The aim is to find, among 15 crystals of space group R3m that contain phosphorus, one with a Debye temperature of 428.1 K, within 10.0 K. Candidates are calculated one by one with SevenNet-l3i5 in SevenNet. For guidance, the mean atomic mass of each candidate is given here.

| candidate | mean atomic mass (u) |
|---|---|
| Al2GaIn2P5 | 51 |
| Ga4Sb2AsP | 79 |
| In5As4P | 90 |
| In4BiAsP2 | 101 |
| GaInP2 | 62 |
| AlIn3Bi2P2 | 106 |
| GaB3Sb2P2 | 51 |
| Al4InP5 | 38 |
| Al4Sb2AsP | 57 |
| In7As3P4 | 82 |
| Ga2In2Sb3P | 96 |
| Ga5AsP4 | 55 |
| AlBP2 | 25 |
| B5As4P | 38 |
| CdGeAsP | 73 |

Earlier results for crystals of space group R3m that contain phosphorus show that a higher mean atomic mass mostly goes with a lower Debye temperature. This guides the choice.

1. Candidate one is In5As4P, at 229.4 K.
2. Below the target. Next is Al2GaIn2P5, whose mean atomic mass is lower at 51 u, giving 364.8 K.
3. Since the result lies below the target, Al4InP5 comes next, with a lower mean atomic mass of 38 u. Its value is 433.2 K.

That matches the target of 428.1 K, so this is the crystal sought. The search ends after three runs.